A search was made for the biaxial strain in the (0001) plane that brought the volume per atom of HfSnSe2S2 (P3m1) to 23.2 Å³, within 0.1 Å³, using calculations with r2SCAN+rVV10 in VASP. Only the settings -3, -1.5, 0, +1.5 and +3 % were accessible to the calculations.

The first run, at 0 %, gave 24.2 Å³. The current value was too high, and because stretching a crystal usually gives it more volume, the search turned to the side this implied. At -1.5 % the result was 23.7 Å³. Drawing a straight line through the two most recent results gave an estimate of about -3.0 %. At -3 %, the nearest setting available, the value was 23.2 Å³. This met the target of 23.2 Å³ within the tolerance, and no further runs were made.